**A screen of crystals that contain boron by density**

Which of 13 crystals that contain boron has a density of 6.8 g/cm³, within 0.4 g/cm³? The density is calculated for one candidate at a time. The calculations use PBE in the unnamed code. The table lists the mean atomic mass of each candidate. These values are already known.

| candidate | structure | mean atomic mass (u) |
|---|---|---|
| CaB3 | Fm-3m | 18.1 |
| B3Se2 | R-3m | 38.1 |
| B2P5 | P-3m1 | 25.2 |
| Ag2B3 | P-3m1 | 49.6 |
| Zn2BF | P4/mmm | 40.1 |
| In3B2As | R-3m | 73.5 |
| Al2BN3 | P3m1 | 17.8 |
| Ca2B5 | P6/mmm | 19.2 |
| BeB | WC type | 9.9 |
| Hf2B | P6/mmm | 122.6 |
| PdRu2B4 | P3m1 | 50.3 |
| GaBTe3 | P4mm | 92.7 |
| W3MoB | Pm-3m | 131.7 |

Among crystals that contain boron, a higher mean atomic mass mostly goes with a higher density. Earlier results show this. We use it to pick the next candidate.

CaB3 is calculated first. The result is 2.8 g/cm³. The result is below the target. A crystal with a higher mean atomic mass is needed. PdRu2B4 has a mean atomic mass of 50.3 u, and it gives 8.4 g/cm³. Use a straight line through the two latest results. It suggests a mean atomic mass of about 41.1 u. The nearest candidate left is Zn2BF, at 40.1 u. It gives 6.0 g/cm³. That is too low. So the next crystal should have a higher mean atomic mass. The choice is Ag2B3, with a mean atomic mass of 49.6 u. It gives 6.9 g/cm³. The value lies within the tolerance. The crystal we wanted has been found.